Here the question is which of 14 crystals of space group R-3m that contain sulfur reaches a density of 9.46 g/cm³, within 0.20 g/cm³. We answer it by calculating one candidate after another with optB88-vdW in SIESTA.

For every candidate, the mean atomic mass is available beforehand and appears in the table below.

| candidate | mean atomic mass (u) |
|---|---|
| RbLaS2 | 72.1 |
| LiTiS2 | 29.7 |
| LiBiS2 | 70.0 |
| Ge2SeS | 64.1 |
| Bi2SO2 | 96.4 |
| RbYS2 | 59.6 |
| SnS2 | 60.9 |
| MnBi2S4 | 85.9 |
| GeSb2S4 | 63.5 |
| NbS2 | 52.3 |
| NaBiS2 | 74.0 |
| Sn2SeS | 87.1 |
| Cd2SeS | 84.0 |
| Rh3Pb2S2 | 112.5 |

Earlier results indicate that, within crystals of space group R-3m that contain sulfur, the density is mostly higher where the mean atomic mass is higher. This trend guides the selection.

The first candidate is Sn2SeS, and its density is 5.31 g/cm³. The result falls short of the target. We turn to a crystal with a higher mean atomic mass, Rh3Pb2S2 with 112.5 u, and obtain 9.37 g/cm³. This matches the target of 9.46 g/cm³, and the search stops after two runs.